Lattice parameter a of InBr (Cmcm) and the pressure required for a given value

At what pressure does the lattice parameter a of InBr (Cmcm) reach 4.480 Å, within 0.007 Å? Calculations with PET-MAD-S 1.6 in UPET are used to answer this. Results can be obtained at 0, 1.5, 3 and 4.5 GPa and at no other setting.

The first calculation, at 1.5 GPa, yields 4.528 Å. Given that pressure usually shortens the lattice parameters, a value that is too high points towards 4.5 GPa. The run at that setting gives 4.446 Å. Linear estimation from the last two runs suggests 3.3 GPa. Taking the nearest available setting, 3 GPa, one obtains 4.481 Å. The result meets the target within the tolerance, and the search stops here, after three runs.